Aim: among 16 crystals of three elements, find one with a density of 5.6 g/cm³, within 0.3 g/cm³. Candidates are calculated one by one with PBE in CP2K 2026.2. Each candidate's mean atomic mass is already available:

| candidate | mean atomic mass (u) |
|---|---|
| Ge3SnO4 (Cmmm) | 50.07 |
| AlGa2P3 (Cc) | 43.23 |
| MgGeO3 (R32) | 28.99 |
| RbBSe3 (P2_1/c) | 66.64 |
| Ta3Nb3Al2 (Pmm2) | 109.44 |
| Sc5GaN6 (C2/m) | 31.55 |
| W3TeO12 (Pmmm) | 54.44 |
| K4SnO4 (P-1) | 37.68 |
| SrZrSb2 (R-3m) | 105.59 |
| AlIn3O6 (R3) | 46.74 |
| Ti4Si3Ge (Pmmm) | 43.54 |
| Ta2NbC3 (P-3m1) | 81.81 |
| ZrSiO4 (P-3m1) | 30.55 |
| GaInN2 (P-4m2) | 53.14 |
| Nb4AsP3 (Cm) | 67.43 |
| Cs4I3Br (Im-3m) | 124.03 |

Among crystals of three elements, those with a higher mean atomic mass have mostly had a higher density in earlier results. The choice follows this trend. Starting with MgGeO3, the density comes out as 4.7 g/cm³. Since the value is below the target, K4SnO4 follows, with its higher mean atomic mass of 37.68 u. It gives 3.0 g/cm³. Contrary to the expected trend, K4SnO4 ends up further from the target. The mean atomic mass does not account for everything. A higher mean atomic mass should raise the result. Candidate RbBSe3 (66.64 u) gives 3.8 g/cm³. Being below the target, this result points to a crystal with a higher mean atomic mass. SrZrSb2, whose mean atomic mass is 105.59 u, gives 5.7 g/cm³. The target was 5.6 g/cm³, and this crystal meets it. Search stopped after four runs.